# A target band gap among crystals of space group P3m1

Using PBE+U in VASP, the band gap is calculated candidate by candidate until one of the 11 crystals of space group P3m1 comes within 0.1 eV of 3.1 eV. Before these calculations, the crystal structures had been relaxed with PBEsol. Known values of mean atomic mass for all candidates are listed here.

| candidate | mean atomic mass (u) |
|---|---|
| CdPbSeS | 107.7 |
| MgZnTe2 | 86.2 |
| CdZnS2 | 60.5 |
| ZnPbSeS | 95.9 |
| Zn2TeSe | 84.3 |
| TiSiSn2O8 | 36.8 |
| MgZnO2 | 30.4 |
| Ti3GeO8 | 28.7 |
| KLuZnH6 | 31.7 |
| HgPbSeS | 129.7 |
| MgPbSeS | 85.6 |

Earlier results for crystals of space group P3m1 show that those with a higher mean atomic mass mostly have a smaller band gap. This guides the choice of candidates.

First in line is ZnPbSeS, with a band gap of 0.8 eV.

Since the value is below the target, a candidate with a lower mean atomic mass is chosen: Ti3GeO8, at 28.7 u. Its result is 4.1 eV.

A straight line through the last two results puts the target at a mean atomic mass of about 49.1 u. Of the remaining candidates, CdZnS2 comes nearest (60.5 u), and it gives 1.5 eV.

A linear estimate from the last two results gives a mean atomic mass of about 40.9 u. With 36.8 u, TiSiSn2O8 is the closest of the remaining crystals, and it yields 3.1 eV.

Here the search is complete. This is the crystal that matches 3.1 eV.